**Selecting from crystals of space group R3m a crystal of given longitudinal speed of sound**

Among 12 crystals of space group R3m, we look for one whose longitudinal speed of sound comes to 6.773 km/s within 0.100 km/s, calculating the longitudinal speed of sound with PET-OMat-S in UPET 0.3.1 for one candidate after another. Previous calculations have already established the mean nearest-neighbour distance of the candidates, and these values are listed here.

| candidate | mean nearest-neighbour distance (Å) |
|---|---|
| SrTiNi2Sb2 | 2.563 |
| Al2In3Sb4As | 2.730 |
| TiCoPd3Si10 | 2.436 |
| ZrMoSiC | 2.304 |
| V4SeS7 | 2.325 |
| Ta4Nb3C7 | 2.234 |
| ScAl2GaN4 | 2.100 |
| AlInCdO4 | 2.017 |
| Al3Ga2Sb3As2 | 2.577 |
| InBP2 | 2.128 |
| Al3CoNi | 2.515 |
| MnCd4Te4Se | 2.774 |

Earlier results for crystals of space group R3m show that those with a larger mean nearest-neighbour distance mostly have a lower longitudinal speed of sound. This guides the choice among the candidates.

Taking Al3Ga2Sb3As2 as the first candidate, we obtain a longitudinal speed of sound of 4.596 km/s.

The value is below the target, and the next candidate is therefore Ta4Nb3C7, whose mean nearest-neighbour distance of 2.234 Å is smaller. Its result is 6.813 km/s.

This is the crystal that was sought, and the search ends here.